### Selection by minimum direct gap within a set of crystals that contain sodium

The goal is to find, among 12 crystals that contain sodium, a crystal with a minimum direct gap of 4.59 eV. A deviation of 0.10 eV is accepted. The minimum direct gap of each candidate is computed separately with r2SCAN in VASP 6.6.1. The crystal structures were relaxed beforehand with PBE. Below, the candidates are listed with their known mean atomic mass.

\begin{tabular}{lrr}
\hline
candidate & structure & mean atomic mass (u) \\
\hline
Na3CuI4 & R-3m & 80 \\
NaScZr2O6 & Amm2 & 35 \\
Na2MgSn & P6\_3/mmc & 47 \\
Na2HCl & P4/mbm & 21 \\
NaLiSb2F12 & R-3m & 31 \\
NaLaZr2O6 & Pmm2 & 44 \\
Na2CO3 & C2/m & 18 \\
Na2TaSbO6 & R-3 & 44 \\
Na2Te & Pnma & 58 \\
NaAgO & I4/mmm & 49 \\
NaBiO2 & C2/c & 66 \\
NaBiS2 & Fdd2 & 74 \\
\hline
\end{tabular}

The choice of candidates follows a trend seen in earlier results for crystals that contain sodium. In these, a higher mean atomic mass usually comes with a smaller minimum direct gap.

First, NaAgO is calculated. The result is 1.69 eV.

The target is higher than this result. A candidate with a lower mean atomic mass is therefore chosen. Na2CO3, at 18 u, gives 4.57 eV.

This crystal meets the requirement. The search ends after two runs.